# Which of the point defects in crystals that contain tungsten has the wanted change in volume per atom

Using rVV10 in the unnamed plane-wave code, we calculate the change in volume per atom of 12 point defects in crystals that contain tungsten one by one until a value of 1.0 %, within 0.1 %, is found.

The table below lists the distance to the site's neighbours of each candidate, as known from earlier calculations.

```
candidate      crystal structure                      defect  mean distance to neighbours (Å)
WMoSe2S2                      Pm  Cl-doped, cell of 24 atoms                             2.57
W2Se3S                      P3m1   P-doped, cell of 24 atoms                             2.45
WTe2                    P6_3/mmc                    5.56% Ti                             2.78
WSe2                    P6_3/mmc  Al-doped, cell of 24 atoms                             2.57
Ta2W2Te3Se2S3               P3m1                    12.5% Bi                             2.96
WMo3S8                      Imm2  Cr-doped, cell of 24 atoms                             2.36
WMoO6                         Pm  Ta-doped, cell of 32 atoms                             1.96
W3MoSe8                    P-6m2   I-doped, cell of 48 atoms                             2.84
W4Te7Se                       Cm   I-doped, cell of 24 atoms                             2.81
WMoTe4                     P-3m1                     12.5% P                             2.44
WMo2Te4Se2                  P3m1   S-doped, cell of 63 atoms                             2.43
W2N3                    P6_3/mmc   P-doped, cell of 40 atoms                             2.49
```

Among point defects in crystals that contain tungsten, a larger distance to the site's neighbours mostly goes with a larger change in volume per atom, as earlier results show. This tells us which candidates to try first.

Starting with S-doped WMo2Te4Se2, we obtain a change in volume per atom of −0.6 %. This is too low, so the next candidate should have a larger distance to the site's neighbours. We take WTe2 with 5.56% Ti, with a distance to the site's neighbours of 2.78 Å, and obtain 0.0 %. Too low. Following the rule of thumb, we move to a larger distance to the site's neighbours and calculate I-doped W3MoSe8 (2.84 Å), which gives 0.8 %. To raise the value, the next candidate is Ta2W2Te3Se2S3 with 12.5% Bi, with a larger distance to the site's neighbours, namely 2.96 Å. Its result is 1.6 %. The outcome of this search is negative. Judging from the values already obtained and from the rule that guided the choice of candidates, the crystal sought would have a distance to the site's neighbours somewhere between 2.84 Å and 2.96 Å. Among the candidates not yet tried, there is none in this range. The closest value we obtained was 0.8 %, for I-doped W3MoSe8.